Which of 16 crystals that contain tungsten has a formation energy of -0.73 eV/atom, to within 0.02 eV/atom? Candidates are calculated one after another with PBE+D3(BJ) in VASP 6.6.1. Earlier calculations provide the mean nearest-neighbour distance for every candidate, as given in the following table.

| candidate | structure | mean nearest-neighbour distance (Å) |
|---|---|---|
| W2MoSe2S4 | Cm | 2.43 |
| Ta3WSeS7 | P3m1 | 2.46 |
| W3SnTe3Se5 | Pm | 2.61 |
| NbW2MoS8 | P3m1 | 2.42 |
| Nb2W2SeS7 | Pm | 2.43 |
| TiNbW2Se8 | P3m1 | 2.55 |
| TaNbW2Se4S4 | P-6m2 | 2.50 |
| NbWMo2S8 | Imm2 | 2.41 |
| W3MoSe4S4 | P3m1 | 2.46 |
| W2MoSnS8 | P-6m2 | 2.45 |
| NbReW2Se8 | P3m1 | 2.54 |
| Ta2W2Se5S3 | P3m1 | 2.50 |
| WMoTe2S2 | Cm | 2.51 |
| NbW3SeS7 | P3m1 | 2.43 |
| Nb3WTeSe7 | P3m1 | 2.60 |
| TaWTe2S2 | P3m1 | 2.55 |

For crystals that contain tungsten, previous results show a tendency for the formation energy to be higher where the mean nearest-neighbour distance is larger. This is used to guide the search. Calculated first, Nb2W2SeS7 gives a formation energy of -1.00 eV/atom. This lies below the target. With its larger mean nearest-neighbour distance of 2.50 Å, TaNbW2Se4S4 is calculated next and gives -0.87 eV/atom. From the last two results, a linear estimate suggests a mean nearest-neighbour distance of about 2.58 Å. The nearest candidate still available is Nb3WTeSe7, with a mean nearest-neighbour distance of 2.60 Å. It returns -0.70 eV/atom. That is too high, so the next candidate has a smaller mean nearest-neighbour distance: TiNbW2Se8, at 2.55 Å. It gives -0.72 eV/atom. This crystal therefore meets the target of -0.73 eV/atom within the tolerance and is the one sought.